Which share of Bi replaced by Sb brings LaPtBi (half-Heusler) to the desired lattice parameter a

I looked for the share of Bi replaced by Sb at which LaPtBi (half-Heusler) has a lattice parameter a of 6.8182 Å, allowing 0.0050 Å either way, using PBEsol in the unnamed plane-wave code. The calculations can only be carried out at 0, 25, 50, 75 and 100 %, so the answer is limited to these settings.

The starting point was 75 %, where the result was 6.7900 Å.

The result is too low, but a single run cannot indicate the direction. A second run at 50 % gave 6.8165 Å.

As this is within the tolerance, no further runs were needed. The search took two runs in total.